Our aim is to find the biaxial strain in the (11-20) plane at which MgSe (wurtzite) has a band gap of 2.265 eV, within 0.020 eV. To this end we carry out a series of PBEsol calculations in GPAW 26.7.0. The only settings at which we can run the calculation are 0, +1.5, +3 and +4.5 %.

We begin at +4.5 %, where the calculation yields 2.063 eV. A value that is too low at an end of the range tells us which way to go, since settings exist on one side only. The next step is +1.5 %, and this run gives 2.459 eV.

Fitting a straight line to the last two points, we expect the target at about +3.0 %, so the next run is at +3 %, the nearest available setting. It yields 2.268 eV. The result therefore lies close enough to the target of 2.265 eV, and we stop after three runs.